We have 9 crystals of space group Imm2. We want one with a mean nearest-neighbour distance of 2.2597 Å, give or take 0.0100 Å. Each candidate is calculated separately with PBEsol in SIESTA 5.4.2.

Each candidate comes with a known mean atomic mass. The table shows these values.

| candidate | mean atomic mass (u) |
|---|---|
| Nb2CN | 53.0 |
| Co3PdRuSi10 | 44.3 |
| Co3PtRuSi10 | 50.3 |
| TaNbP2 | 84.0 |
| MgZn2O3 | 33.8 |
| Al2InAs2N | 55.4 |
| Co3NiRuSi10 | 41.2 |
| Zr2HfNi3Sn3 | 99.2 |
| Zr3HfNbN5 | 61.5 |

We can lean on earlier results for crystals of space group Imm2. In those, the mean nearest-neighbour distance is mostly larger where the mean atomic mass is higher. So we pick candidates with that in mind. We calculate Zr2HfNi3Sn3 first and get 2.6197 Å. Above target. We go to Al2InAs2N, with its lower mean atomic mass of 55.4 u, and get 2.2655 Å. That is close enough to the target. This crystal is the one, and it took two runs to find.